**Screening of crystals of three elements for a target minimum direct gap**

The question addressed is which of 10 crystals of three elements has a minimum direct gap of 2.2 eV, within 0.1 eV. The minimum direct gap is calculated one candidate at a time with mTASK in VASP. Prior to these calculations, all structures were relaxed with r2SCAN.

Known values of the mean atomic mass are available for every candidate, as listed here.

| candidate | mean atomic mass (u) |
|---|---|
| MgZnS2 (R3m) | 38.45 |
| Mg2TeSe (I-42d) | 63.80 |
| ZnCd2S3 (P3m1) | 64.40 |
| Pb5SeS4 (C2/m) | 124.32 |
| ZnCd2Te3 (P3m1) | 112.17 |
| VGa3O7 (R3m) | 33.83 |
| Si3GeO8 (C2/m) | 23.74 |
| ZnCd2Se3 (P3m1) | 87.85 |
| TlAgSe (Pnma) | 130.41 |
| SrBi2S6 (P-31m) | 77.55 |

For crystals of three elements, it is known from earlier results that a higher mean atomic mass mostly goes with a smaller minimum direct gap. Candidates are chosen with this in mind.

A first calculation was made for TlAgSe, giving 1.4 eV. The value is too low. The search moves to a lower mean atomic mass. For ZnCd2Te3, with 112.17 u, the result is 2.0 eV. To bring the result up, a candidate with a lower mean atomic mass is needed. The next calculation is for ZnCd2Se3, with a mean atomic mass of 87.85 u, and gives 2.2 eV. With this result, the crystal sought is identified, and the search is stopped.